# Setting the volume per atom of ScGa3In2N6 (Cm) by share of Ga replaced by Al

At what share of Ga replaced by Al does the volume per atom of ScGa3In2N6 (Cm) reach 13.467 Å³, within 0.040 Å³? Calculations with PBE in the unnamed code answer this. Runs are possible only at 0, 33.3, 66.7 and 100 %.

We start at 33.3 % and get 13.384 Å³. That is too low. One run does not show which way to go, so we try 66.7 %. This gives 13.162 Å³.

The result moved away from the target, so we reverse and try 0 %. This gives 13.603 Å³. Between 0 % and 33.3 % there is no further setting to try. Their results enclose 13.467 Å³ but lie outside the tolerance. 33.3 % comes closest, with 13.384 Å³. Interpolating gives roughly 21 %.